### Zr3Ge3N8 (R3): setting the volume per atom by varying the biaxial strain in the (0001) plane

The aim is to find the biaxial strain in the (0001) plane that brings the volume per atom of Zr3Ge3N8 (R3) to 13.97 Å³, with a tolerance of 0.02 Å³. Runs were done with PBE in GPAW 26.7.0. It should be kept in mind that calculations are possible at 0, +0.8, +1.6 and +2.4 % and at no other settings.

At 0 %, a value of 13.77 Å³ is obtained. The value so far is too low. Since stretching a crystal usually gives it more volume, the next run uses +0.8 %, which gives 13.86 Å³. A linear estimate from the last two runs puts the target at about +1.78 %. The closest setting available, +1.6 %, was used and gives 13.96 Å³. With this, the tolerance is satisfied and the search was stopped.